The strain along [100] under uniaxial stress at which ZrIn2F6 (C2/m) attains a prescribed minimum direct gap

The aim is to find the strain along [100] under uniaxial stress at which the minimum direct gap of ZrIn2F6 (C2/m) reaches 3.07 eV within 0.01 eV. Each run uses PBEsol in Quantum ESPRESSO. Only the settings -2, -1, 0, +1 and +2 % are available for calculation.

A first calculation at 0 % gives 3.09 eV.

This value is too high. One run does not show which way to move, so a second run is made at −1 %. It gives 3.07 eV.

This is within the tolerance. The search is complete.